### Be (Pm-3m): setting the pressure through the choice of volume per atom

To find the volume per atom at which Be (Pm-3m) has a pressure of 7 GPa (within 1 GPa), I ran a series of RPBE calculations in the unnamed plane-wave code. Calculations can only be run at the following settings: 9.262, 9.683, 10.104, 10.946, 11.367 and 11.788 Å³.

At 10.104 Å³, the calculation gives 3 GPa. At this point the result is too low. It is known that a smaller volume means a higher pressure, so the search moves to 9.262 Å³. This gives 12 GPa. Linearly, the target would be reached at about 9.73 Å³. The nearest setting available is 9.683 Å³, and it yields 7 GPa. The search ends here, with 7 GPa at 9.683 Å³, after three runs.